The aim here is to find the biaxial strain in the (0001) plane that gives WSeS (P-3m1) a band gap of 0.21 eV, within 0.01 eV. I ran the calculations with PBE+D3(BJ) in VASP. Runs can be done at -2, -1, 0, +1 and +2 % and at no other setting.

At 0 %, the first run gave 0.25 eV. The value is too high, and one run alone does not show the direction. A second run at +1 % gave 0.23 eV. A straight line through the last two runs reaches the target at about +2.0 %. The nearest setting available is +2 %, and it gave 0.21 eV. Since this lies within the tolerance, no further runs were needed. The search took three runs in total.